Worked exercise: using rev-vdW-DF2 in VASP 6.6.1, determine the biaxial strain in the (0001) plane for which the mean nearest-neighbour distance of Ga2GeBi2Te7 (P3m1) equals 2.9389 Å to within 0.0020 Å. It should be borne in mind that the computations are limited to -1.5, -0.75, 0, +0.75 and +1.5 %.

Starting at 0 %, the result is 2.9489 Å.

It is known that stretching a crystal usually moves its atoms apart. With the present result too high, that points us towards -0.75 %, and the calculation there gives 2.9400 Å.

We are within the tolerance, so the search is complete.